I am looking for a crystal among 14 crystals that contain indium whose elastic constant C12 is 140.8 GPa, give or take 5.0 GPa. Each candidate is calculated separately with SevenNet-l3i5+D3(BJ) in SevenNet 0.13.0. I collected the mean nearest-neighbour distance of the candidates from earlier calculations in the following table.

| candidate | structure | mean nearest-neighbour distance (Å) |
|---|---|---|
| GaInS2 | P6_3mc | 2.435 |
| InCu2BSe4 | I-4 | 2.233 |
| AlInO3 | R3c | 1.938 |
| Ga3In2As4N | R3m | 2.349 |
| Ga2InAs3 | P6_3mc | 2.502 |
| Al3In2P5 | R3m | 2.401 |
| AlIn2As3 | P3m1 | 2.552 |
| GaIn5Se5S | P3m1 | 2.605 |
| InAlSb2 | I-42d | 2.706 |
| InBiPCl | R3m | 2.878 |
| Ga3InSe4 | P3m1 | 2.510 |
| ScZnInO4 | R3m | 2.040 |
| GaInTe2 | P-6m2 | 2.691 |
| AlIn3O6 | R3 | 2.002 |

Earlier results for crystals that contain indium show that those with a larger mean nearest-neighbour distance mostly have a lower elastic constant C12. This relation guides the choice among the candidates.

For Ga3InSe4, the first candidate, I get 34.3 GPa.

Since the result is below the target, I picked a crystal with a smaller mean nearest-neighbour distance: AlIn3O6, at 2.002 Å. It gives 151.2 GPa.

From the last two runs, a straight line reaches the target at a mean nearest-neighbour distance of about 2.047 Å. I took ScZnInO4 (2.040 Å), the nearest one left, and got 140.7 GPa.

The answer is ScZnInO4, at 140.7 GPa, found in three runs.